### SiC (zinc blende): biaxial strain in the (110) plane required for a target minimum direct gap

Question: at which biaxial strain in the (110) plane does the minimum direct gap of SiC (zinc blende) reach 4.219 eV, within 0.020 eV? Answered by calculations with PBEsol in Elk 10.4.9. Structures: relaxed with PBE before these calculations. Settings that can be run are limited to 0, +0.75, +1.5 and +2.25 %.

Initial setting +0.75 %. Result: 4.335 eV.

The value is above the target, and the direction is not yet known. Second run at +1.5 % gives 4.224 eV.

The target was 4.219 eV, and this result is within tolerance. Done.